## The strain along [001] under uniaxial stress required for a target transverse strain of MgCr2O4 (Cmcm)

For MgCr2O4 (Cmcm), the strain along [001] under uniaxial stress is sought at which the transverse strain comes to 0.12 % within 0.02 %. The runs use rigid-ion Morse in LAMMPS. Calculations are available only at the following settings: -1, -0.5, +0.5 and +1 %.

The search begins at +0.5 %, with a result of −0.12 %. It is known that a crystal that is stretched in one direction usually shrinks across it. As the value is too low, the search moves to −0.5 % and obtains 0.12 %. This is within the tolerance, which ends the search after two runs.